## Films with (10-10) faces: locating a target surface energy

Among 10 films with (10-10) faces, the one sought has a surface energy of 4.29 J/m², allowing 0.10 J/m². Its surface energy is obtained candidate by candidate with PET-OMAD-S in UPET 0.3.1. Known values of the mean nearest-neighbour distance from earlier calculations are collected for all candidates here.

```
candidate	crystal structure	film	mean nearest-neighbour distance (Å)
TiWC2(10-10)	R-3m	3.5 Å	2.04
SrLi4P2(10-10)	R-3m	6.1 Å	2.46
TiTaC2(10-10)	R-3m	4.5 Å	2.04
PtSb2(10-10)	P-3m1	10.4 Å	2.62
Pd2Si(10-10)	P-62m	22.4 Å	2.44
Zn3Cd3TeSe3S2(10-10)	P31m	12.6 Å	2.41
RhTe2(10-10)	CdI2 type	16.9 Å	2.61
WMoSi2(10-10)	P-3m1	5.4 Å	2.50
ZnTe(10-10)	wurtzite	11.3 Å	2.58
CdTe(10-10)	wurtzite	15.9 Å	2.78
```

Within films with (10-10) faces, earlier results link a larger mean nearest-neighbour distance to a lower surface energy in most cases, which guides the choice of candidates.

Starting with RhTe2(10-10) gives 0.80 J/m².

Since the result falls short of the target, TiTaC2(10-10) follows, its mean nearest-neighbour distance being smaller at 2.04 Å. The result is 4.33 J/m².

That value meets the target of 4.29 J/m², so this crystal is the one looked for.